Identification of a crystal with a given density from among crystals of three elements

Using PET-OMat-S in UPET, the density is calculated for one candidate after another, in order to find which of 11 crystals of three elements reaches 4.937 g/cm³ within 0.200 g/cm³.

The mean atomic mass is known for every candidate and is given in the following table.

```json
[
  {"candidate": "Ni3Ag2Sn2 (C2/m)", "mean atomic mass (u)": 89.89},
  {"candidate": "TiNbAl6 (P4/mmm)", "mean atomic mass (u)": 37.83},
  {"candidate": "VMnB8 (P2/m)", "mean atomic mass (u)": 19.24},
  {"candidate": "Si2GeN4 (Cc)", "mean atomic mass (u)": 26.40},
  {"candidate": "SiGePb (C2/m)", "mean atomic mass (u)": 102.64},
  {"candidate": "Sc4GaN5 (R3m)", "mean atomic mass (u)": 31.96},
  {"candidate": "TiNbSi2 (Pmmm)", "mean atomic mass (u)": 49.24},
  {"candidate": "AlNi2O4 (spinel)", "mean atomic mass (u)": 29.77},
  {"candidate": "Si2PbC3 (P6_3mc)", "mean atomic mass (u)": 49.90},
  {"candidate": "AlCu2Ag (R-3m)", "mean atomic mass (u)": 65.49},
  {"candidate": "Al2CoCu (Heusler)", "mean atomic mass (u)": 44.11}
]
```

Among crystals of three elements, a higher mean atomic mass has in earlier results mostly gone with a higher density, and the search is guided accordingly.

Starting with SiGePb, the calculated density is 6.108 g/cm³.

As the value exceeds the target, the next candidate should have a lower mean atomic mass. This is Ni3Ag2Sn2, at 89.89 u, which gives 8.529 g/cm³.

The result for Ni3Ag2Sn2 moved away from the target, contrary to the rule of thumb. The mean atomic mass is therefore not all that determines the result. The search continues. To lower the result, the search moves to a lower mean atomic mass: AlNi2O4, with 29.77 u, gives 5.029 g/cm³.

The result matches the target of 4.937 g/cm³ within the tolerance, so this crystal is the one looked for, found after three runs.